We seek the shear strain between [010] and [001] at which Si3GeO8 (Cmmm) has a mean nearest-neighbour distance of 1.7791 Å, to within 0.0006 Å. The answer comes from PBEsol calculations run in VASP 6.6.1. No settings other than 0, +1.12, +2.25 and +3.38 % can be run.

The first setting tried is 0 %. It gives 1.7828 Å. The first run used an extreme setting, and its value was too high. Only settings on one side therefore remain. The next run uses +2.25 %. It gives 1.7752 Å. Fitting a straight line through the last two runs suggests about +1.1 %. At +1.12 %, the nearest available setting, the value is 1.7790 Å. This result is within the tolerance. No further run is needed.